Which biaxial strain in the (110) plane gives Cu3AsSe4 (I-42m) a volume per atom of 21.648 Å³, within 0.020 Å³? This is determined with r2SCAN in GPAW. Runs are possible only at the following settings: 0, +0.5, +1 and +1.5 %.

First run at 0 %: 21.524 Å³. The value so far is too low. Since stretching a crystal usually gives it more volume, the next run uses +0.5 %, which gives 21.643 Å³. The result is within the tolerance, and the search stops.